Choosing the biaxial strain in its plane that gives Mo2SeS3 (single layer) a target minimum direct gap

This search seeks the biaxial strain in its plane for which the minimum direct gap of Mo2SeS3 (single layer) equals 1.699 eV within 0.010 eV. All runs are PBEsol calculations in FLEUR. Only the settings -1, -0.5, 0, +0.5 and +1 % are available for calculation.

The first run, at 0 %, gives 1.725 eV. The result is above the target. A second run at +1 % is needed to find the direction. It gives 1.626 eV. The results at 0 % and +1 % bracket the target. A run at +0.5 %, between them, gives 1.677 eV. The search ends without a setting that meets the tolerance. The two neighbouring settings 0 % and +0.5 % bracket the target of 1.699 eV. Their results both lie outside the tolerance. The closest result is 1.677 eV, obtained with +0.5 %. Interpolating linearly between them gives about +0.27 %.